Searching crystals of space group Pmm2 for a wanted formation energy

Out of 10 crystals of space group Pmm2, we want the one with a formation energy of -2.441 eV/atom, within 0.100 eV/atom. Calculations use SevenNet-l3i5 in SevenNet and treat one candidate at a time. From earlier calculations we have the following values of mean nearest-neighbour distance for the candidates.

```
candidate    mean nearest-neighbour distance (Å)
Cu5Ag7Sn3Sb                               2.8023
Cu5AuSn2                                  2.6659
Ni2Cu3AgSn2                               2.6627
Hf2TaGeO8                                 2.0027
Sr2ZrHfO6                                 2.1907
Sr2NbBiO6                                 2.1107
BaSrZr2O6                                 2.2390
Ni3CuAg2Sn2                               2.6477
Zr3NbO8                                   2.0803
Al5InAs4P2                                2.4546
```

In earlier work on crystals of space group Pmm2, crystals with a larger mean nearest-neighbour distance mostly had a higher formation energy. We rely on this trend, within crystals of space group Pmm2, to pick the next candidate. The first candidate is BaSrZr2O6, and its formation energy comes out as -3.213 eV/atom. As the value falls short of the target, the next candidate is chosen with a larger mean nearest-neighbour distance. This is Ni3CuAg2Sn2 (2.6477 Å), which yields -0.069 eV/atom. The value exceeds the target, so Al5InAs4P2, with a smaller mean nearest-neighbour distance of 2.4546 Å, comes next and gives -0.488 eV/atom. The search ends here without a match. From the results so far and the rule we used to guide the search, the crystal we want should have a mean nearest-neighbour distance between 2.2390 Å and 2.4546 Å, but none of the untried candidates falls in that range. The closest result was that of BaSrZr2O6, at -3.213 eV/atom.